Search among crystals that contain europium for a given formation energy

Which of 11 crystals that contain europium has a formation energy within 0.09 eV/atom of -0.82 eV/atom? Candidates are calculated one by one with PBE in the unnamed code.

Known values of mean atomic mass for all candidates are listed here.

| candidate | structure | mean atomic mass (u) |
|---|---|---|
| Eu3Te2S | P-3m1 | 124 |
| Eu3BiP | P-6m2 | 139 |
| EuCdTeS | R3m | 106 |
| KEuAl2Au2 | Cm | 106 |
| EuGd2O3 | Imm2 | 86 |
| BaEu3O4 | Pm-3m | 82 |
| Eu4HgSnS6 | P-3m1 | 93 |
| EuPd2As2 | P4/mmm | 103 |
| Eu3CdO4 | Pm-3m | 79 |
| SrEuO2 | P4/mmm | 68 |
| Eu2MnCrBi4 | Imm2 | 156 |

The choice is guided by earlier results for crystals that contain europium: a higher formation energy is mostly found where the mean atomic mass is higher.

EuGd2O3 is calculated first and gives -2.71 eV/atom. The value falls short of the target, so the search moves to a higher mean atomic mass. Eu3Te2S, at 124 u, gives -1.83 eV/atom. Since the value is below the target, a crystal with a higher mean atomic mass is chosen next. This is Eu2MnCrBi4 (156 u), which gives -0.32 eV/atom. Joining the two most recent results by a straight line indicates a mean atomic mass of about 145 u. Among those left, Eu3BiP (139 u) lies nearest and gives -0.77 eV/atom. The value falls inside the tolerance. This is the crystal the search was for.